## Adjusting biaxial strain in the (001) plane to reach a target mean nearest-neighbour distance for Sb2S3 (C2/m)

We sought the biaxial strain in the (001) plane at which the mean nearest-neighbour distance of Sb2S3 (C2/m) reaches 2.5106 Å, within 0.0004 Å, using MACE-MPA-0+D3(BJ) calculations in MACE. Runs are available at -3, -1.5, 0, +1.5 and +3 % and at no other settings.

We began at 0 %, which yields 2.5118 Å.

The value obtained so far is too high. Since stretching a crystal usually moves its atoms apart, the next run was made at −1.5 %, which gives 2.5097 Å. Neither −1.5 % nor 0 %, which are neighbours among the available settings, gives a result within the tolerance, although the target of 2.5106 Å lies between the two. The closer is −1.5 %, at 2.5097 Å. A straight-line estimate between the two results places the target at approximately −0.9 %.